Finding the biaxial strain in the (10-10) plane at which CaMg2Sb2 (P-3m1) has the desired density

The aim is to find the biaxial strain in the (10-10) plane at which the density of CaMg2Sb2 (P-3m1) comes to 3.87 g/cm³, within 0.01 g/cm³. Calculations with PBEsol in the unnamed code are used for this. Calculations are possible at -1.2, 0, +1.2 and +2.4 % and at no other settings.

At 0 %, the first calculation yields 3.97 g/cm³. It is known that stretching a crystal usually lowers its density. With the current value too high, this points to +1.2 % as the next setting, which gives 3.91 g/cm³. A straight line through the last two runs reaches the target at about +2.0 %. The nearest setting available is +2.4 %, which gives 3.85 g/cm³. Neither +1.2 % nor +2.4 % gives a result within the tolerance, although the target of 3.87 g/cm³ lies between them and no setting exists between the two. Of these, +2.4 % is closer, with 3.85 g/cm³. By a straight line between the two results, the target would be reached at about +2.0 %.